Here's a search through 13 crystals that contain iron for a density of 15.70 g/cm³ (tolerance 0.40 g/cm³). Each density is a PET-OMat-S calculation in UPET 0.3.1, done one candidate at a time. Known mean atomic mass for all candidates:

| candidate | structure | mean atomic mass (u) |
|---|---|---|
| FeNiAuPt | Pmmm | 126.65 |
| Fe5Si3 | P6_3/mcm | 45.44 |
| FeF3 | R-3c | 28.21 |
| Fe4Co2SiGe | P-4m2 | 55.25 |
| Li2FeCoO4 | R-3m | 24.08 |
| FeCoB | Ima2 | 41.86 |
| Gd2Fe3Ru3Si4 | P2/m | 74.80 |
| FeAu3 | Cu3Au type | 161.69 |
| MnFe4CoPt2 | P-6m2 | 90.93 |
| Al2FeNi | Heusler | 42.13 |
| Fe2Pd9Pt | P4/mmm | 105.38 |
| Fe3NiN | Pm-3m | 48.05 |
| Fe2CoNi2Pt5 | P4mm | 126.34 |

The earlier results for crystals that contain iron point to a trend: a higher mean atomic mass mostly goes along with a higher density. That's what guides the choice here. I started with MnFe4CoPt2, which gives 11.83 g/cm³. The value falls short, so the search moves to a higher mean atomic mass. FeNiAuPt, with 126.65 u, comes out at 14.79 g/cm³. That's too low, so next is a crystal with a higher mean atomic mass: FeAu3, at 161.69 u. It gives 15.94 g/cm³. This crystal fits 15.70 g/cm³, which means the search is over after three runs.